We want the biaxial strain in the (001) plane that brings the volume per atom of ZrTi4N5 (Immm) to 9.96 Å³, to within 0.02 Å³. Calculations with PET-OMAD-S in UPET are used to find it. Runs are limited to -1, 0, +1 and +2 %, and no other setting can be chosen.

A first run at 0 % yields 9.83 Å³. The next run uses +2 %. It was chosen because the value so far is too low and because stretching a crystal usually gives it more volume. The result is 10.08 Å³. From a straight line through the last two points, the target should lie near +1.0 %. The nearest setting we can use is +1 %, and it gives 9.96 Å³. Since this is close enough to 9.96 Å³, within the tolerance, no further runs are needed. The search took three runs in total.